What we set out to find was the biaxial strain in its plane that brought the maximum zone-centre phonon frequency without LO shift of VSbC2 (single layer) to 718.72 cm⁻¹ within 1.00 cm⁻¹, using PBE calculations in GPAW 26.7.0. Only the settings -1.2, 0, +1.2 and +2.4 % are admissible for the calculations.

At -1.2 %, the starting point, the calculation gave 726.85 cm⁻¹. That first run, at the outermost setting, gave a value that was too high. Nothing lay past it, so we went the other way to 0 %, and the result was 718.85 cm⁻¹. So we had hit the target within the tolerance and stopped.